The question is which of 10 crystals that contain tin has a volume per atom of 30.479 Å³, within 0.600 Å³. The volume per atom is calculated for one candidate at a time with PBEsol in GPAW 26.7.0.

Already available for all candidates is the mean atomic mass, as listed below.

```
candidate,mean atomic mass (u)
BaSrTaSnO6 (P4/mmm),62.06
Sn8Pb2Te8SeS (Cmmm),124.80
BaZn2Sn2 (P4/nmm),101.10
AlSn (P3m1),72.85
SnSe2O6 (P2_1/c),41.41
Mn3Fe3Sn2 (P-6m2),71.22
BaHf2SnO6 (P4/mmm),70.90
Ti2SnPbO6 (R-3),51.76
SiGe2Sn (P-4m2),73.01
GeSn (Pmna),95.67
```

Earlier results for crystals that contain tin show that those with a higher mean atomic mass mostly have a larger volume per atom. This was used to guide the choice of candidates. A first calculation for Ti2SnPbO6 yields 15.299 Å³. Too low a value is found, so the search moves to a higher mean atomic mass. For BaZn2Sn2, with 101.10 u, 24.698 Å³ is obtained. With the result below the target, Sn8Pb2Te8SeS is calculated next, as its mean atomic mass of 124.80 u is higher. This yields 30.222 Å³. Since the result lies within the tolerance of the target, the search among the crystals is ended here, after three runs.